The task in this exercise is to find the share of Ga replaced by Ge that brings the maximum gap near the Fermi level of GaAlN2 (R-3m) to 0.3 eV, to within 0.1 eV, using PBE as implemented in the unnamed code. Calculations are available only at the following settings: 0, 6.25, 12.5 and 25 %.

We begin at 0 % and obtain 2.2 eV.
Our first choice was an extreme setting, and it produced a value that is too high. Only one side of the range is left to search. Running 6.25 % gives 1.6 eV.
Next, a straight line through the two latest points suggests about 19.8 %. The nearest available choice, 25 %, yields 0.3 eV.
We have reached the target of 0.3 eV within the tolerance, so we stop.